Using PBEsol in Quantum ESPRESSO, we look for the biaxial strain in the (10-10) plane that brings the lattice thermal conductivity at 300 K of AlN (wurtzite) to 315 W/(m K), within 5 W/(m K). We're limited here, because the only settings available for a run are -3.6, -2.4, -1.2 and 0 %.

Our opening run at 0 % yields 306 W/(m K). An extreme setting was tried first, and its value is too low. The search therefore moves to the remaining side, starting with -2.4 %, which yields 346 W/(m K). So the target lies between the results at -2.4 % and 0 %, and the next run goes at -1.2 %, in between. It gives 331 W/(m K). Here the search ends without a setting that works. The target of 315 W/(m K) lies between the results for -1.2 % and 0 %, which are neighbours among the available settings, but neither result is within the tolerance. The closer of the two is 0 %, with 306 W/(m K), and a straight line between the two results would reach the target at about -0.4 %.